### Choice of biaxial strain in the (001) plane for a set minimum direct gap of TiPtGe (half-Heusler)

The question is at which biaxial strain in the (001) plane the minimum direct gap of TiPtGe (half-Heusler) reaches 2.58 eV, within 0.01 eV. Calculations with HSE06 in VASP answer it. The crystal structures had been relaxed beforehand with PBEsol. The permitted settings are -0.8, 0, +0.8 and +1.6 %. Runs at other settings are not possible.

Starting at +1.6 % gives a value of 2.52 eV. The opening run used the extreme setting at one end. Its value lay below the target. The remaining candidates all lie on one side of it. Of these, +0.8 % comes next. It yields 2.58 eV. This is close enough to the target. No further runs are needed.